For ScAlGaN3 (Imm2), we look for the biaxial strain in the (001) plane that gives a mean nearest-neighbour distance of 2.104 Å, accepting a deviation of 0.001 Å. The runs are done with SIESTA at the PBE level. No settings other than -1, 0, +1 and +2 % can be used for a run.

Run 1 is made at 0 %. Result: 2.095 Å. Known from physics: stretching a crystal usually moves its atoms apart. With the current value too low, the search moves to +2 % and obtains 2.113 Å.

A straight line through the last two runs reaches the target at about +1.0 %. The nearest available setting is +1 %, which gives 2.104 Å. This lies within the tolerance around the target of 2.104 Å, so the search ends after three runs.

For reference, all runs are collected in the following table in the order they were carried out.

```
strain (%)  mean nearest-neighbour distance (Å)
0                                         2.095
2                                         2.113
1                                         2.104
```